From 11 crystals with the half-Heusler structure that contain copper, a crystal with a lattice parameter a of 6.09 Å, within 0.04 Å, is to be found. Candidates are calculated singly with SevenNet-0 in SevenNet. Each candidate is listed below together with its known mean atomic mass.

| candidate | mean atomic mass (u) |
|---|---|
| AlInCu | 68 |
| AlCuAg | 66 |
| AlCuRh | 64 |
| CuAgO | 62 |
| AlCuAu | 96 |
| NaCuO | 34 |
| TiAlCu | 46 |
| KInCu | 72 |
| HfCuSb | 121 |
| ErCuSn | 117 |
| MgCuBi | 99 |

The choice is guided by a trend seen in earlier results for crystals with the half-Heusler structure that contain copper: the mean atomic mass and the lattice parameter a mostly rise together.

The first candidate is NaCuO, with a lattice parameter a of 5.33 Å. Too low. A higher mean atomic mass is chosen next, that of AlInCu (68 u), which yields 6.10 Å. This crystal is therefore the one that was sought, and the search ends.